Among 8 crystals that contain nickel, one with a maximum zone-centre phonon frequency without LO shift of 222.2 cm⁻¹, within 6.0 cm⁻¹, was sought. The maximum zone-centre phonon frequency without LO shift was calculated for one candidate at a time with SevenNet 0.13.0 at the SevenNet-l3i5 level. The mean nearest-neighbour distance of each candidate is known from earlier calculations and is listed below.

| candidate | mean nearest-neighbour distance (Å) |
|---|---|
| Ni3IrSi3Ge (Pm) | 2.335 |
| TiNi (CsCl type) | 2.601 |
| Al4CoNiPt2 (Pm) | 2.446 |
| Zr2ZnNiGe2 (Immm) | 2.608 |
| NiPd (CsCl type) | 2.594 |
| Fe4Co2NiPt (Cmmm) | 2.462 |
| FeNi2Pt (R-3m) | 2.486 |
| Ni2AgSn (Heusler) | 2.684 |

Since, for crystals that contain nickel, a larger mean nearest-neighbour distance has mostly been accompanied by a lower maximum zone-centre phonon frequency without LO shift in earlier results, candidates are chosen with this in view.

The calculations began with TiNi, whose maximum zone-centre phonon frequency without LO shift came out as 190.1 cm⁻¹. Since the last result was too low, a candidate with a smaller mean nearest-neighbour distance was taken. For NiPd (2.594 Å), 223.6 cm⁻¹ was obtained. The target of 222.2 cm⁻¹ is thus met within the tolerance, and the search is concluded after two runs.